Finding the pressure that gives NbRuN2 (P4/mmm) a target lattice parameter c

We ask at which pressure the lattice parameter c of NbRuN2 (P4/mmm) reaches 4.297 Å, within 0.002 Å, and answer with PBE calculations in the unnamed code. Runs are available at 0, 3, 6, 9 and 12 GPa and at no other setting.

The first run, at 0 GPa, gives 4.316 Å. It is known that pressure usually shortens the lattice parameters. As the present result is too high, the search continues with 3 GPa and finds 4.304 Å. A straight line through the last two runs reaches the target at about 4.8 GPa. The nearest available setting, 6 GPa, gives 4.292 Å. Between 3 GPa and 6 GPa, two adjacent settings, the result passes through 4.297 Å. Neither setting comes within the tolerance, and the search ends here. 6 GPa lies closest with 4.292 Å. A straight line through both results meets the target at about 4.8 GPa.